### How the net spin moment per atom of Co3Ir (P-6m2) depends on share of Ir replaced by Rh: status of the search

The aim of this search is the share of Ir replaced by Rh that brings the net spin moment per atom of Co3Ir (P-6m2) to 1.447 μB within 0.006 μB. All runs use PBE in GPAW. My runs are restricted to 0, 33.3, 66.7 and 100 %.

I started at 0 %, which gives 1.335 μB. First run: extreme setting, value too low. Remaining settings lie on one side. Run at 33.3 % gives 1.377 μB.

The linear estimate from the last two runs is about 89 %. At 100 %, the nearest setting I can use, the result is 1.445 μB. This is within the tolerance, so I stopped the search after three runs.